The task is to find which of 11 crystals that contain calcium has a shear modulus of 30 GPa, within 1 GPa. The shear modulus is calculated one candidate at a time with PET-OMat-S in UPET 0.3.1. Here is the mean nearest-neighbour distance of each candidate, taken from earlier calculations:

```
candidate             structure  mean nearest-neighbour distance (Å)
Ca2LiMg2B3N6               Fmmm                               1.7086
Sr4Ca4Ge3Sn                  Pm                               3.1720
Ca2MgNiO6                P4/mmm                               2.0480
Ca2TaVO6                 P4/mmm                               2.1372
SrCaRu2O6                 Fm-3m                               2.1346
Na3CaYSe4                 P-43m                               2.8273
Sr2CaMgCu4Sb4              C2/m                               2.7907
Ca3SeC                    Pm-3m                               2.6799
Ca2SnPCl3                P4/mmm                               2.8217
CaRuO3         cubic perovskite                               2.1198
Ca3GeAs                   Pm-3m                               2.9818
```

A helpful pattern from earlier work on crystals that contain calcium is that those with a larger mean nearest-neighbour distance mostly have a lower shear modulus. We can use that to decide which candidate to try.

Starting with Ca2MgNiO6, the calculated shear modulus is 20 GPa.

Since the value falls short, the next candidate is Ca2LiMg2B3N6, whose mean nearest-neighbour distance of 1.7086 Å is smaller. The result is 30 GPa.

This crystal is the answer, since its result is within the tolerance of the target.